### Search of crystals that contain lithium for a wanted mean nearest-neighbour distance

The question was which of 14 crystals that contain lithium has a mean nearest-neighbour distance of 1.695 Å, within 0.050 Å. The mean nearest-neighbour distance was calculated with HSE06 in VASP, for one candidate at a time.

For each candidate, the mean atomic mass, which was known beforehand, is given in the following table.

| candidate | mean atomic mass (u) |
|---|---|
| LiO (P4_2/mnm) | 11.5 |
| Li6I3N (P-3m1) | 43.6 |
| Li8ZrSnO8 (Amm2) | 21.9 |
| Li2Mg2BiAs (P-4m2) | 57.7 |
| LiTaO3 (R3c) | 47.2 |
| Li8SiSnO8 (Amm2) | 18.4 |
| NaLi2Sb (Heusler) | 39.7 |
| LiInS2 (R-3m) | 46.5 |
| LiCdAgSiSe4 (I-4) | 71.4 |
| LiInCd2Se4 (I-42m) | 82.8 |
| Li6Br3N (P-3m1) | 29.5 |
| Li2SnN2 (P-3m1) | 32.1 |
| Li2CO3 (P6_3/mcm) | 12.3 |
| LiPbBr3 (cubic perovskite) | 90.8 |

In the search, use was made of earlier results for crystals that contain lithium, which show that a larger mean nearest-neighbour distance is mostly found together with a higher mean atomic mass. The first candidate taken was LiCdAgSiSe4, and its mean nearest-neighbour distance came out as 2.410 Å. Too high a result was obtained, and the next candidate, Li6Br3N, was picked for its lower mean atomic mass of 29.5 u. Its result is 2.341 Å. The result exceeded the target, and LiO, whose mean atomic mass was 11.5 u, was chosen for its lower mean atomic mass. It gave 1.699 Å. The tolerance is met, so this is the crystal that was being looked for.